For ZrMoN2 (P-6m2), the density depends on the biaxial strain in the (0001) plane. This search finds the biaxial strain in the (0001) plane that gives a density of 7.059 g/cm³, within 0.008 g/cm³. The calculations are done with PET-OMAD-S in UPET 0.3.1. Calculations are restricted to the settings -0.5, 0, +0.5 and +1 %.

A first calculation is made at 0 %. It returns 7.121 g/cm³.

The current value is too high. It is known that stretching a crystal usually lowers its density. The search therefore moves to +0.5 %, which gives 7.064 g/cm³. This value lies within the tolerance. The search is complete after two runs.